## Which of the crystals of four elements has the wanted effective hole mass

We search 15 crystals of four elements for one with an effective hole mass of 0.72 mₑ, within 0.06 mₑ. Each candidate is calculated separately with LDA in VASP 6.6.1. All crystal structures had been relaxed with HSE06 before these calculations.

For each candidate, the band gap is known from earlier calculations:

| candidate | structure | band gap (eV) |
|---|---|---|
| ScTaPb2O6 | I4/m | 2.27 |
| Zn4BeTe2Se3 | Imm2 | 0.99 |
| Sr2NbAlO6 | P4/mmm | 0.57 |
| Mg2AlAgS4 | I-42m | 2.19 |
| RbK2Nb3O9 | P3m1 | 2.57 |
| Si3Ge4SnC8 | Fmm2 | 1.55 |
| SrAlGaSe4 | P4/nbm | 1.67 |
| GaBiTeO6 | P312 | 2.36 |
| YBi3Se2O4 | Amm2 | 1.30 |
| LaLuGa2O6 | R32 | 3.72 |
| SiGe4Sn3C8 | Fmm2 | 1.42 |
| Y3BiSe2O4 | Amm2 | 1.60 |
| YBiSeO2 | Cmcm | 1.34 |
| Zn2GaNO2 | Cmc2_1 | 1.12 |
| ZnAl4As4Se | R3m | 1.38 |

Earlier results for crystals of four elements show that a larger band gap mostly goes with a larger effective hole mass. This guides the choice.

The first candidate is Zn2GaNO2. Its effective hole mass comes out as 0.47 mₑ.

Below target. Si3Ge4SnC8 has a larger band gap, 1.55 eV, and gives 0.44 mₑ.

Si3Ge4SnC8 goes the wrong way, against the rule of thumb. The band gap alone does not decide the result. Since the result is too low, the next candidate has a larger band gap: SrAlGaSe4, at 1.67 eV, giving 0.70 mₑ.

The result meets the target of 0.72 mₑ, so this is our crystal.